To find a crystal with a maximum gap near the Fermi level of 3.036 eV within 0.040 eV among 9 point defects in crystals that contain boron, candidates are calculated one after another with LDA in GPAW 26.7.0. Earlier calculations provide the change in volume per atom of all candidates, as summarized below.

| candidate | crystal structure | defect | change in volume (%) |
|---|---|---|---|
| Ga5BP6 | P3m1 | S-doped, cell of 36 atoms | 0.1 |
| Al3BAs4 | R3m | Zn-doped, cell of 32 atoms | -0.7 |
| B3SbAs2 | Imm2 | Te-doped, cell of 30 atoms | 1.9 |
| B2SbAs | R3m | Ge-doped, cell of 28 atoms | 3.7 |
| BP | zinc blende | S-doped, cell of 54 atoms | -0.2 |
| CuBS2 | I-42d | 25% Zn | 1.1 |
| AlBAs2 | R3m | S-doped, cell of 28 atoms | -1.9 |
| Al3BN4 | P-43m | Hg-doped, cell of 32 atoms | 6.0 |
| AlBO3 | R-3c | 16.7% P | 18.0 |

For point defects in crystals that contain boron, earlier results link a larger change in volume per atom with a larger maximum gap near the Fermi level in most cases, which indicates where to look next.

1. For Zn-doped Al3BAs4, the first candidate, the result is 0.387 eV.
2. The value is too low, which points to a larger change in volume per atom. The next candidate, Hg-doped Al3BN4 at 6.0 %, gives 3.034 eV.

This crystal meets the target of 3.036 eV, so the search ends after two runs.